**Selection of a crystal with a target volume per atom from crystals of two elements**

Among 13 crystals of two elements, the one with a volume per atom of 15.38 Å³, within 0.60 Å³, was sought. The volume per atom was calculated for one candidate at a time with PBE in the unnamed code.

The mean atomic mass of each candidate is already known and is listed below.

```
candidate,mean atomic mass (u)
Ti2W3 (I4/mmm),129.45
Ca2P (antifluorite),37.04
BeMo (CsCl type),52.48
BeGa3 (Cu3Au type),54.55
Si4C3 (P3m1),21.20
Si5C (Cmmm),25.41
CuSb3 (P6_3/mmc),107.21
CdMo2 (R-3m),101.44
SnAs2 (R3m),89.52
Be3Se2 (P6/mmm),37.00
Li2H (Pmmn),4.96
CsIr3 (Cu3Au type),177.39
ZnO4 (Pm-3m),25.88
```

The selection was guided by earlier results for crystals of two elements, in which a higher mean atomic mass is mostly accompanied by a larger volume per atom.

1. The calculation for CsIr3, taken first, gave 18.21 Å³.
2. The target having been exceeded, Ti2W3 was chosen for its lower mean atomic mass of 129.45 u. Its calculation gave 16.34 Å³.
3. According to a linear estimate, a mean atomic mass of about 104.84 u is required. The nearest candidate left is CuSb3, at 107.21 u, which gave 26.16 Å³.
4. The calculation for CuSb3 contradicted the rule of thumb by moving away from the target. Other factors besides the mean atomic mass are therefore involved, and the search was continued. A crystal with a lower mean atomic mass was needed after this high value, and ZnO4, at 25.88 u, was calculated, giving 9.17 Å³.
5. By a linear estimate from the two latest results, the target corresponds to a mean atomic mass of about 55.61 u. The closest remaining candidate, BeGa3 at 54.55 u, yielded 15.78 Å³.

The result matches the target of 15.38 Å³, and the search among the crystals was ended.